**Determination of the share of Mg replaced by Sb that yields a prescribed lattice parameter b in Mg2PN3 (Cmc2_1)**

Calculations with PET-OMat-S+D3(BJ) in UPET are used to find the share of Mg replaced by Sb for which Mg2PN3 (Cmc2_1) attains a lattice parameter b of 5.8666 Å, to within 0.0100 Å. The settings considered here are restricted to 0, 6.25, 12.5 and 25 %.

The search is begun at 0 %, where 5.6474 Å is found. The first calculation used the setting at one end of the range and gave a value below the target. The search was accordingly restricted to the remaining side, where 6.25 % yielded 5.7070 Å.

A straight line through the last two runs reaches the target at about 23.0 %. The nearest available setting, 25 %, gives 5.8700 Å. The target of 5.8666 Å is thus reached at 25 %, with 5.8700 Å.

The calculations are summarised below in the order of their execution.

```
share replaced (%),b (Å)
0,5.6474
6.25,5.7070
25,5.8700
```